For Ni2PdPt (C2/m), we searched for the biaxial strain in the (001) plane at which the density equals 12.99 g/cm³ to within 0.01 g/cm³, using SevenNet-0 as implemented in SevenNet. The setting can take only the values -3, -2, -1 and 0 %, and no other values were available for the calculations.

At -3 %, the first calculation yields 13.19 g/cm³. At this point the value is too high. It is known that stretching a crystal usually lowers its density. Following this, we chose -1 %, which gives 12.99 g/cm³. That result lies within the tolerance, so the search stops after two runs.